**Identifying a crystal with a chosen volume per atom among crystals that contain oxygen**

The volume per atom is to be calculated, candidate by candidate, for 14 crystals that contain oxygen until one matches 7.63 Å³ within 0.30 Å³. All runs use r2SCAN in GPAW. The table lists each candidate with its known mean atomic mass.

```
candidate           mean atomic mass (u)
Ca2MgWO6 (Fm-3m)                    38.4
GeO2 (fluorite)                     34.9
La2TiCoO6 (Fm-3m)                   48.1
ZnCd2O3 (P-6m2)                     56.4
ZrTaPb2O6 (P4/mmm)                  78.3
Ba3ZrTi2O9 (P4mm)                   49.5
La3AlO6 (Cmc2_1)                    54.0
KRu2BiO6 (Imm2)                     54.6
SiGeO4 (P2_1)                       27.5
SiO2 (fluorite)                     20.0
BaPbO3 (I4/mcm)                     78.5
Sc3Zn2InO8 (R-3m)                   36.3
NaAs3H2O9 (P-1)                     26.3
HfSi2GeO8 (Immm)                    36.3
```

Prior data on crystals that contain oxygen link a higher mean atomic mass with a larger volume per atom in most cases. This relation directs the search.

First, BaPbO3 is calculated, yielding 15.77 Å³.

This is too high, so a crystal with a lower mean atomic mass follows: SiO2, with 20.0 u. It gives 7.82 Å³.

No further candidates need to be examined, since this crystal meets the tolerance.